The question addressed here is which of 12 point defects in crystals that contain silicon reaches a substitution energy of 7.39 eV, with a tolerance of 0.20 eV. It is answered by calculating the substitution energy with PBEsol in the unnamed plane-wave code, candidate by candidate. Earlier calculations provide the change in volume per atom for every candidate, as given in the following table.

```
candidate  crystal structure                      defect  change in volume (%)
MnSiN2                Pna2_1  In-doped, cell of 32 atoms                   2.7
MnCo2Si              Heusler  Ga-doped, cell of 32 atoms                   0.5
MgGa2SiN4              I-42m  Ge-doped, cell of 40 atoms                   0.8
Fe5SiB2               I4/mcm  Ge-doped, cell of 32 atoms                   1.0
Si5Ge                  P-3m1  Bi-doped, cell of 48 atoms                   1.3
Si3Ge                   P2/m   P-doped, cell of 32 atoms                  −0.7
Co3NiSi8                C2/m  Ga-doped, cell of 36 atoms                   0.7
Pt2SiGe               Pmc2_1  Sb-doped, cell of 32 atoms                   1.8
WSi4C5                   R3m   V-doped, cell of 40 atoms                  −0.5
BaPtSi3                 I4mm  Co-doped, cell of 25 atoms                  −1.7
SiO2                    C2/c  Bi-doped, cell of 24 atoms                   4.3
MoSi2                 P6_222  Zr-doped, cell of 27 atoms                   2.2
```

Earlier results for point defects in crystals that contain silicon show that those with a larger change in volume per atom mostly have a higher substitution energy. This trend guides the choice of the next candidate. The initial calculation, for In-doped MnSiN2, returns 4.12 eV. This lies below the target. With its larger change in volume per atom of 4.3 %, Bi-doped SiO2 is calculated next and gives 7.26 eV. This crystal therefore meets the target of 7.39 eV within the tolerance and is the one sought.